## MgSn5O6 (P4mm): biaxial strain in the (001) plane needed for a chosen mean nearest-neighbour distance

For MgSn5O6 (P4mm), the biaxial strain in the (001) plane is varied until the mean nearest-neighbour distance is 2.145 Å within 0.001 Å. Each run is an r2SCAN+D3(BJ) calculation in VASP 6.6.1. Calculations are available at -0.8, 0, +0.8 and +1.6 % and at no other settings.

A first calculation at +1.6 % yields 2.171 Å.

Current result too high, and stretching a crystal usually moves its atoms apart, so the search moves to +0.8 %. Result: 2.163 Å.

Following a straight line through the last two runs, about -1.00 % should hit the target. At -0.8 %, the nearest setting available, the result is 2.145 Å.

Target reached within the tolerance after three runs, so no further runs are needed.